## Thickness of a film with (010) faces needed for a chosen work function in TiGe2 (Immm)

The question is which thickness of a film with (010) faces gives TiGe2 (Immm) a work function of 4.35 eV, within 0.02 eV. It was answered by calculations with PBEsol in GPAW. Bear in mind that we can only look at 3.5, 5.3, 7 and 8.8 Å, since those are the settings for which runs can be done here.

A first calculation at 3.5 Å yields 4.79 eV. The first run sat at one end of the available settings and its value came out too high. That leaves only the settings on one side, so the next run uses 5.3 Å, which gives 4.35 eV. That is close enough to the target of 4.35 eV, and the search ends.